Search over share of V replaced by Nb for a set mean nearest-neighbour distance in TaVN2 (P-6)

We want the share of V replaced by Nb that brings the mean nearest-neighbour distance of TaVN2 (P-6) to 2.09 Å, give or take 0.01 Å. Calculations with PBE, run in GPAW 26.7.0, are used to find it. The set-up allows 0, 33.3, 66.7 and 100 % only, so any answer has to come from one of these.

First run at 33.3 %: 2.04 Å.

The value is below the target. With only one point the direction is unknown, so we try 66.7 %, which gives 2.05 Å.

Going the right way, though not yet far enough. At 100 % the result is 2.09 Å.

Inside the tolerance, so no further runs are needed. Three runs in all.